### A worked search through crystals of space group I4mm for a given minimum direct gap

Here it is shown how one of 9 crystals of space group I4mm can be found with a minimum direct gap within 0.1 eV of 1.7 eV. Each calculation is made with rSCAN in VASP and covers a single candidate. The crystal structures used here had been relaxed beforehand with a different method, PBE.

Before the search is started, the mean atomic mass is known for every candidate, as shown below.

| candidate | mean atomic mass (u) |
|---|---|
| SrTi2PbO6 | 48.65 |
| TaNbO5 | 50.55 |
| ScGaInN3 | 45.25 |
| SrCaTi2O6 | 31.94 |
| TaVO5 | 44.56 |
| YGaInN3 | 52.58 |
| SrMgTi2O6 | 30.37 |
| BaSrTi2O6 | 41.67 |
| AlGaInN3 | 42.26 |

For crystals of space group I4mm, the mean atomic mass and the minimum direct gap have mostly moved in opposite directions in earlier results: a higher mean atomic mass went with a smaller minimum direct gap. The next candidate is chosen on this basis.

A value of 2.4 eV is obtained for SrTi2PbO6, the first candidate. This result is too high, so a crystal with a higher mean atomic mass is chosen next: YGaInN3, whose mean atomic mass is 52.58 u. It gives 0.6 eV. From the last two results, a straight line suggests a mean atomic mass of about 50.18 u. The candidate closest to this is TaNbO5, with 50.55 u, and a value of 1.7 eV is found. With this crystal the target is reached, so no further candidates need to be calculated.